The task: among 8 crystals that contain aluminium, find one with a longitudinal speed of sound of 6.47 km/s, give or take 0.20 km/s. Each candidate is calculated separately with PET-MAD-S 1.6, using UPET.

For each candidate, the volume per atom is known from earlier calculations and is shown in the table.

<table>
<tr><th>candidate</th><th>volume per atom (Å³)</th></tr>
<tr><td>AlGaAu (half-Heusler)</td><td>18.45</td></tr>
<tr><td>AlInSbN (Cm)</td><td>20.10</td></tr>
<tr><td>ScAlGa2N4 (Pm)</td><td>11.85</td></tr>
<tr><td>AlGa2InSb4 (P3m1)</td><td>30.55</td></tr>
<tr><td>AlAuPt2F12 (P-1)</td><td>12.90</td></tr>
<tr><td>AlIn2N3 (I-4m2)</td><td>13.66</td></tr>
<tr><td>Sc3Al3Ga2N8 (P3m1)</td><td>12.11</td></tr>
<tr><td>AlGa5As3P2N (Cm)</td><td>19.59</td></tr>
</table>

For crystals that contain aluminium, earlier results show the volume per atom and the longitudinal speed of sound mostly moving in opposite directions, so a larger volume per atom suggests a lower longitudinal speed of sound. That guides our choice.

The first candidate is Sc3Al3Ga2N8. Its longitudinal speed of sound comes out as 8.20 km/s. That's above the target. Next is AlGaAu, whose volume per atom is larger at 18.45 Å³, and it gives 3.91 km/s. From the last two results, a straight line points to a volume per atom of about 14.67 Å³. Among those left, AlIn2N3 is closest with 13.66 Å³. The calculation gives 6.58 km/s. That matches the target of 6.47 km/s, so the search ends with this crystal.